The task in this entry is to find the biaxial strain in the (001) plane at which the volume per atom of Sr4V3O10 (I4/mmm) comes to 12.37 Å³, with a tolerance of 0.01 Å³. I use PBE in VASP. The available settings are limited to -1, -0.5, 0, +0.5 and +1 %. No other settings can be run.

The first run, at 0 %, gives 12.31 Å³.

Because stretching a crystal usually gives it more volume, a value that is too low tells me which side to search. I choose +0.5 % and obtain 12.37 Å³. This meets the target of 12.37 Å³ within the tolerance, so no further run is needed.